# Choice of biaxial strain in the (001) plane for a target mean nearest-neighbour distance in SrF2 (fluorite)

Task: find the biaxial strain in the (001) plane that brings the mean nearest-neighbour distance of SrF2 (fluorite) to 2.549 Å (tolerance 0.001 Å). Method: PBE, program: Quantum ESPRESSO 7.5. Runs can be carried out at 0, +0.5, +1 and +1.5 % and at no other setting.

At 0 %, the first run yields 2.532 Å. The value so far is too low. Since stretching a crystal usually moves its atoms apart, the next run uses +1 %. It gives 2.544 Å. A straight line through the last two runs reaches the target at about +1.42 %. The nearest available setting is +1.5 %, which gives 2.549 Å. The tolerance is met, so no further run is needed.